The question was at which strain along [001] under uniaxial stress the density of La2Sn2O7 (Fd-3m) came to 6.830 g/cm³, within 0.004 g/cm³. This was answered by r2SCAN calculations in the unnamed code. Runs were possible only at -3, -2, -1 and 0 %.

The series began at 0 %, with a result of 6.748 g/cm³.

Result too low. Because stretching a crystal usually lowers its density, the search moved to -1 %, which returned 6.775 g/cm³.

A straight line through the last two runs reached the target at about -3.0 %. The nearest available setting was -3 %, which gave 6.828 g/cm³.

The result lay within the tolerance, so the search stopped there.

The table below records every run, in the order in which it was carried out.

```
strain (%),density (g/cm³)
0,6.748
-1,6.775
-3,6.828
```